### Search among crystals of space group R3m that contain sulfur for a set minimum optical phonon frequency

Among 10 crystals of space group R3m that contain sulfur, we look for a minimum optical phonon frequency of 133.42 cm⁻¹ within 5.00 cm⁻¹, calculating one candidate after another with PBE+D3(BJ) in VASP 6.6.1. Known values of the volume per atom, from earlier calculations, are as follows:

| candidate | volume per atom (Å³) |
|---|---|
| WTeS | 20.347 |
| CeZrS2O2 | 18.096 |
| In4TeSe2S | 29.921 |
| BiPTe2S | 26.032 |
| MoS2 | 17.169 |
| PtTeS | 20.514 |
| SiPbCS | 21.715 |
| HfSeS | 22.788 |
| Al4TeSe2S | 25.097 |
| GaSbTe2S | 25.549 |

In earlier results for crystals of space group R3m that contain sulfur, the volume per atom and the minimum optical phonon frequency mostly moved in opposite directions, with a larger volume per atom matching a lower minimum optical phonon frequency. This informs which candidate comes next.

We begin with MoS2, which gives 286.32 cm⁻¹. The result exceeds the target. We move to a larger volume per atom and take Al4TeSe2S (25.097 Å³), which yields 22.27 cm⁻¹. A straight line through the last two results puts the target at a volume per atom of about 21.760 Å³. Of the remaining candidates, SiPbCS comes nearest (21.715 Å³), and it gives 82.06 cm⁻¹. From the last two results, a linear estimate points to a volume per atom of roughly 18.810 Å³. Among those left, CeZrS2O2 is closest with 18.096 Å³. It returns 88.60 cm⁻¹. Status: no match found. The rule guiding the search, together with the results so far, puts the required volume per atom between 17.169 Å³ and 18.096 Å³. None of the candidates not yet computed lies there. Closest result: CeZrS2O2, with 88.60 cm⁻¹.